Among 12 crystals that contain barium, one with a band gap of 2.63 eV, within 0.20 eV, is sought. Each candidate gets a separate LAK calculation in VASP. Structures come from a prior relaxation with PBEsol. The mean atomic mass is already known for every candidate:

| candidate | mean atomic mass (u) |
|---|---|
| BaZr2PbO6 (P4/mmm) | 62 |
| Ba2NbPbO6 (P4/mmm) | 67 |
| Ba2Zn3As2O2 (I4/mmm) | 73 |
| Ba2SrIrO6 (Fm-3m) | 65 |
| BaPtPb (P-6m2) | 180 |
| BaSrHf2S6 (P-6m2) | 77 |
| Ba2SrTi3O9 (P4mm) | 43 |
| BaSrBrN (R3m) | 80 |
| Ba3VGa3Si2O14 (P321) | 41 |
| BaSc2ZrO6 (R32) | 41 |
| Ba2CeZrO6 (P4/mmm) | 60 |
| Ba3NbGa3Si2O14 (P321) | 43 |

In earlier results for crystals that contain barium, those with a higher mean atomic mass mostly have a smaller band gap. The choice of candidate follows this trend.

Candidate one is Ba2Zn3As2O2, at 0.81 eV.

A lower mean atomic mass should raise the result, so Ba3VGa3Si2O14 (41 u) follows and gives 2.44 eV.

With this result, the crystal sought is found after two runs.